Searching among films with (11-20) faces that contain selenium for a given ionisation energy

We now seek, among 11 films with (11-20) faces that contain selenium, a crystal with an ionisation energy of 5.57 eV, allowing 0.08 eV. The ionisation energy is obtained with PBEsol in VASP for one candidate after another. Previous calculations provide the mean nearest-neighbour distance for all candidates. They are shown in the table that follows.

\begin{tabular}{lrrr}
\hline
candidate & crystal structure & film & mean nearest-neighbour distance (Å) \\
\hline
Pb2SeS(11-20) & P3m1 & 5.0 Å & 2.734 \\
InAgSe2(11-20) & P3m1 & 8.6 Å & 2.554 \\
ZnHgSe2(11-20) & R3m & 6.2 Å & 2.457 \\
CrCdSe2(11-20) & R3m & 4.2 Å & 2.482 \\
TlBiTeSe(11-20) & R3m & 8.7 Å & 2.860 \\
Ca4Sb2Se(11-20) & P-6m2 & 7.4 Å & 2.887 \\
MgZnSe2(11-20) & – & 8 Å, Se at the surface & 2.434 \\
CdPbSeS(11-20) & R3m & 8.1 Å & 2.602 \\
CdHg2Se3(11-20) & P3m1 & 8.7 Å & 2.592 \\
ZnHgSeS(11-20) & P3m1 & 4.0 Å & 2.354 \\
MgZnSeS(11-20) & P3m1 & 10.0 Å & 2.375 \\
\hline
\end{tabular}

For films with (11-20) faces that contain selenium, previous results indicate that the mean nearest-neighbour distance and the ionisation energy tend to move in opposite directions, those with a larger mean nearest-neighbour distance mostly having a lower ionisation energy. We use this to pick candidates.

The first candidate is CdHg2Se3(11-20), whose ionisation energy comes out as 5.42 eV. Since the value is too low, the next candidate is InAgSe2(11-20), with a smaller mean nearest-neighbour distance of 2.554 Å. Its result is 5.54 eV. The result meets the target of 5.57 eV within the tolerance, and this crystal is the one sought.